# Finding the pressure for a set lattice parameter a in AlB3N4 (P-6m2)

Here, PBE+D3(BJ) calculations in VASP locate the pressure that gives AlB3N4 (P-6m2) a lattice parameter a of 2.7035 Å to within 0.0010 Å. Only the settings 0, 2, 4, 6 and 8 GPa are available for this search.

The search begins at 8 GPa, which yields 2.6881 Å.

So far the result is too low, and pressure usually shortens the lattice parameters. The next run therefore uses 6 GPa and yields 2.6921 Å.

A linear estimate from the last two runs puts the target near 0.3 GPa. The run at 0 GPa, the closest setting available, gives 2.7063 Å.

A straight line through the two latest results meets the target near 1.2 GPa. The closest available setting is 2 GPa, which gives 2.7011 Å.

The search ends without a match. The results for 0 GPa and 2 GPa, two adjacent settings, enclose 2.7035 Å but both miss the tolerance. Of the two, 2 GPa comes closest with 2.7011 Å. Interpolating linearly between them gives an estimate of about 1.1 GPa.